We want to find the pressure at which the density of Ga2Cd3Pt3 (Pmm2) comes to 13.170 g/cm³, to within 0.070 g/cm³, using PBEsol calculations in GPAW. The available settings are 0, 4, 8 and 16 GPa, and any answer must come from this list.

A first run at 4 GPa yields 13.693 g/cm³. Our current value was too high. Physics helps here: pressure raises the density. That fixes the side of the next setting, 0 GPa, and the run there gave 13.193 g/cm³. This result is inside the tolerance, so the search is complete.